The task is to find, among 12 crystals of space group F222, a crystal whose shear modulus is 80.0 GPa, within 3.0 GPa. Each candidate is calculated in turn with SevenNet-l3i5 as implemented in SevenNet 0.13.0.

For each candidate, the formation energy from earlier calculations is given in the table below.

```
candidate   formation energy (eV/atom)
ScTaGe4                         -0.380
TiVSi4                          -0.530
Cd2NiAuPb2                      -0.012
Cd2AuPtPb2                      -0.165
TiWSi2Ge2                       -0.326
TiVSi2Ge2                       -0.364
TiTaSi2Ge2                      -0.419
HfTiSi4                         -0.543
MoSiGe                          -0.267
TiNbSi4                         -0.570
VSiGe                           -0.297
TiVGe4                          -0.282
```

In crystals of space group F222, as earlier results show, those with a higher formation energy mostly have a lower shear modulus. The search is directed accordingly.

A first calculation for TiWSi2Ge2 yields 67.9 GPa. This is too low, so a crystal with a lower formation energy comes next: TiTaSi2Ge2, whose formation energy is -0.419 eV/atom. It gives 78.1 GPa. This value agrees with the target of 80.0 GPa within the tolerance, so this crystal is the one looked for.